### Picking one of the crystals that contain molybdenum by its volume per atom

Using PBE in VASP, the volume per atom of 12 crystals that contain molybdenum is calculated one at a time until one comes to 7.9 Å³, within 0.4 Å³. Here are the candidates with their mean atomic masses, which are known in advance:

| candidate | structure | mean atomic mass (u) |
|---|---|---|
| Mo3H | Im-3m | 72.2 |
| Mo3Si4 | Pm-3m | 57.2 |
| GaMo | zinc blende | 82.8 |
| MoGe | P4/mmm | 84.3 |
| Cu5Mo | P4/nmm | 68.9 |
| GaMo | P4/mmm | 82.8 |
| Zr3MoF | Pm-3m | 77.7 |
| MoC4 | Pm-3m | 28.8 |
| Cu2Mo | R-3m | 74.3 |
| Cu3Mo | Cu3Au type | 71.6 |
| Li2MoN2 | I4/mmm | 27.6 |
| Cd2Mo | P6/mmm | 106.9 |

Among crystals that contain molybdenum, a higher mean atomic mass has mostly gone with a larger volume per atom in earlier results. That helped decide which candidate to try. The first calculation, for MoC4, gave 13.4 Å³. That is too high, so the next candidate has a lower mean atomic mass: Li2MoN2, with 27.6 u. It gave 8.0 Å³. Since that is close enough to 7.9 Å³, this crystal is the one the search was meant to find, and the search ends after two runs.